We want to find the strain along [100] under uniaxial stress at which Ga (Cmce) has a uniaxial stress of -0.234 GPa, give or take 0.040 GPa. The runs use PET-OMAD-S in UPET. The set of settings that can be run is fixed to -1, -0.5, +0.5 and +1 %.

To begin, we calculate at +0.5 %. The result is 0.234 GPa. We know that more stretching needs more tensile stress. With the current value too high, the workflow steps to -1 % and obtains -0.425 GPa.

A straight line through the last two runs reaches the target at about -0.57 %. The nearest available setting is -0.5 %, which gives -0.221 GPa. This meets the target within the tolerance. The search took three runs in total.